The task is to find the pressure at which BeS (zinc blende) has a width of the top valence band of 3.49 eV, to within 0.04 eV. The width of the top valence band is calculated with LDA in the unnamed code. Only the settings -2, 0, 9 and 22.5 GPa are available for the runs, so the answer has to be one of these.

We start at 22.5 GPa. The result is 4.47 eV. Next comes 9 GPa, which gives 3.97 eV. It is chosen because the first run, made at the extreme setting, gave a value that was too high, so only settings on the opposite side are left to try. The linear estimate from the last two runs is about -4.0 GPa. The closest setting we can use is -2 GPa, and there the result is 3.47 eV. This is within the tolerance of the target, so the search ends here.